### Search over the pressure for a specified volume per atom in HfSn3O8 (I-42m)

For HfSn3O8 (I-42m), we look for the pressure giving a volume per atom of 10.900 Å³, accepting results within 0.030 Å³. The calculations use r2SCAN in VASP. The permitted settings are fixed at 0, 2.5, 5, 7.5 and 10 GPa, and no other values can be requested.

Starting at 0 GPa gives a value of 11.348 Å³. At this point the result is too high. It is known that pressure lowers the volume per atom, so the search moves to 5 GPa, obtaining 11.051 Å³.

A linear estimate from the last two results puts the target at roughly 7.5 GPa, so the next run is at 7.5 GPa. It gives 10.921 Å³. This meets the target of 10.900 Å³ within the tolerance, which concludes the search.